Using PBE+D3(BJ) in VASP, we determined the biaxial strain in the (001) plane required for the volume per atom of TaMo3Se2S6 (Pm) to equal 18.68 Å³ within 0.06 Å³. Runs are available at -2, -1, 0, +1 and +2 % and at no other settings.

The first run was performed at 0 % and gave 18.24 Å³. It is known that stretching a crystal usually gives it more volume. With the current value too low, the search moved to +1 %, where the result was 18.55 Å³. The last step moved in the right direction but not far enough, so the next calculation was made further on, at +2 %. It gave 18.87 Å³. No setting met the tolerance. The target of 18.68 Å³ lies between the results for +1 % and +2 %, which are neighbouring settings, but neither result is close enough. The nearer of the two is +1 %, with 18.55 Å³, and linear interpolation between them places the target at about +1.4 %.